## Finding the pressure that gives ScTiN2 (P4/mmm) a chosen lattice parameter c

At which pressure does the lattice parameter c of ScTiN2 (P4/mmm) come to 4.287 Å, within 0.004 Å? Calculations with PET-OMat-S in UPET 0.3.1 answer this. Runs are available only at the following settings: 0, 5, 10 and 15 GPa.

At 10 GPa, the starting point, the result is 4.311 Å.
So far the result is too high. It is known that pressure usually shortens the lattice parameters, which points the search toward 15 GPa. That run gives 4.286 Å.
That is within the tolerance of the target, so the search ends after two runs in total.